A volume per atom of 11.887 Å³, within 0.500 Å³, is looked for among 10 crystals of space group P2_1/c. Candidates are calculated singly with PET-OMat-S in UPET.

For each candidate, the mean atomic mass is known beforehand. These values are listed here.

| candidate | mean atomic mass (u) |
|---|---|
| NbInO4 | 45 |
| ZrO2 | 41 |
| LiLa2RuO6 | 48 |
| MgVBiO5 | 46 |
| PdIrGe2 | 111 |
| RbBSe3 | 67 |
| SnPS3 | 49 |
| BaLa2ZrO6 | 60 |
| NbVSe4 | 77 |
| MgAs4 | 65 |

Previous calculations on crystals of space group P2_1/c mostly show a larger volume per atom for those with a higher mean atomic mass. The search was guided accordingly. First, PdIrGe2 is tried, giving 16.251 Å³. Too high a value is found, so the search moves to a lower mean atomic mass. For NbVSe4, with 77 u, 21.160 Å³ is obtained. The rule of thumb is not followed by NbVSe4, whose result lies further from the target. Other factors than the mean atomic mass must play a part, and the search is continued. With the result above the target, NbInO4 is calculated next, as its mean atomic mass of 45 u is lower. This yields 11.813 Å³. The search is complete at this point. The crystal sought is this one, found after three runs.